Finding the thickness of a film with (100) faces that gives GeO2 (rutile) a desired electron affinity

Calculations with PBE in VASP 6.6.1 are used to determine the thickness of a film with (100) faces at which GeO2 (rutile) reaches an electron affinity of 6.689 eV, allowing a deviation of 0.020 eV. Calculations are available only at 6.7, 11.2, 15.6 and 20.1 Å, so the answer can be given only in terms of these settings.

A first calculation at 15.6 Å gives a value of 6.601 eV. With the value too low and only one point available, it is unclear which way the setting should move, so a further run is made at 11.2 Å, where the result is 6.463 eV.

The change took the result further from the target, so the next calculation is made on the other side, at 20.1 Å, and returns 6.683 eV. Since this agrees with the target of 6.689 eV within the tolerance, no further runs are needed.